**Solution: choosing one of the crystals that contain cadmium by its formation energy**

Problem: which of 14 crystals that contain cadmium has a formation energy of -1.181 eV/atom, within 0.040 eV/atom? I calculate the formation energy with PBE in the unnamed plane-wave code, one candidate at a time.

From earlier calculations, the candidates have the following volumes per atom.

\begin{tabular}{lr}
\hline
candidate & volume per atom (Å³) \\
\hline
ZnCdSiO4 (Pmma) & 11.38 \\
HgCdTe2 (R3m) & 36.52 \\
CdHg2S3 (Cmc2\_1) & 26.61 \\
ZnCdO2 (P3m1) & 14.49 \\
CdHgPb3Se5 (Imm2) & 36.38 \\
CdAuPb8 (C222) & 31.02 \\
Zn5CdO6 (Cm) & 13.01 \\
InCd2AgSe4 (Cm) & 29.43 \\
CdPbTeS (R3m) & 27.67 \\
CdTe (NiAs type) & 29.08 \\
Mg3ZnCd2Hg2Se8 (Cm) & 28.04 \\
Cd2HgTe2Se (Imm2) & 34.28 \\
ZnCd3Te2Se2 (P3m1) & 31.34 \\
Cd10Te8SeS (Cm) & 34.49 \\
\hline
\end{tabular}

Earlier results for crystals that contain cadmium show that those with a larger volume per atom mostly have a higher formation energy. I use this to choose the next candidate.

1. The first candidate is CdHg2S3. Its formation energy is -0.317 eV/atom.
2. Too high. I move to a smaller volume per atom and choose ZnCdSiO4 (11.38 Å³), which gives -1.664 eV/atom.
3. A straight line through the last two results puts the target at a volume per atom of about 16.84 Å³. Of the crystals left, ZnCdO2 comes nearest (14.49 Å³), and it gives -1.167 eV/atom.

This is the crystal I was looking for, found after three runs.